This memo tracks a search: for Ge2Sb4Te7Se (Cm), what strain along [010] under uniaxial stress brings the volume per atom to 30.439 Å³ within 0.010 Å³? Each run uses r2SCAN+rVV10 in the unnamed plane-wave code. Keep in mind that the calculations can only be done at -2.4, -1.6, -0.8 and 0 %.

Starting point: 0 %, which gives 30.513 Å³. So far the result is too high. We know that stretching a crystal usually gives it more volume, so that points to -1.6 % as the next setting. It gives 30.359 Å³. A linear estimate from the last two points puts the target near -0.77 %, so we run the closest setting, -0.8 %, and get 30.441 Å³. That is inside the tolerance, so the search stops here after three runs.

The table below lists every run from this memo in the order it was carried out.

```json
[
  {"strain (%)": 0, "volume per atom (Å³)": 30.513},
  {"strain (%)": -1.6, "volume per atom (Å³)": 30.359},
  {"strain (%)": -0.8, "volume per atom (Å³)": 30.441}
]
```